# Which of the crystals that contain thallium comes closest to the wanted effective electron mass

Among 10 crystals that contain thallium, one is sought whose effective electron mass equals 0.08 mₑ to within 0.02 mₑ. Candidates are calculated one by one with PBEsol in VASP. Values of the minimum direct gap from earlier calculations are given below for all candidates.

| candidate | structure | minimum direct gap (eV) |
|---|---|---|
| AlGa3TlP5 | R3m | 0.6 |
| TlI | CsCl type | 1.8 |
| RbTlO2 | R-3m | 1.1 |
| Hf2TlSbO6 | Amm2 | 2.6 |
| ScTlSeS | R3m | 1.2 |
| RbTl2BiI6 | Fm-3m | 2.5 |
| AlGaTlP3 | Imm2 | 0.8 |
| Tl2Ag2SnS4 | Ibam | 1.3 |
| InTlI2 | P4/mmm | 1.3 |
| Cs2TlBiCl6 | Fm-3m | 1.8 |

Previous results for crystals that contain thallium relate the two properties. Those with a larger minimum direct gap mostly have a larger effective electron mass, and this directs the choice.

The first candidate is Cs2TlBiCl6. Its effective electron mass comes out as 0.27 mₑ.

A value above the target calls for a smaller minimum direct gap. The choice is Tl2Ag2SnS4, whose minimum direct gap is 1.3 eV, and its result is 0.32 mₑ.

Tl2Ag2SnS4 does not follow the expected trend, since its result lies further from the target. The minimum direct gap is not the only influence. The search is continued. To bring the value down, a candidate with a smaller minimum direct gap is taken: AlGaTlP3, at 0.8 eV. The result is 0.08 mₑ.

The search is complete. This crystal is the one that was looked for.